Using the unnamed code with PBEsol, I looked for the pressure at which the volume per atom of ThCr2Ge2 (I4/mmm) came to 17.39 Å³, allowing a deviation of 0.05 Å³. The set of settings open to calculation was 0, 2.5, 5 and 7.5 GPa, and nothing else.

The first run, at 0 GPa, gave 17.77 Å³.

The result so far was too high, and pressure lowers the volume per atom. That pointed to 2.5 GPa as the next setting, which gave 17.42 Å³.

With that run inside the tolerance, the search was complete after two runs.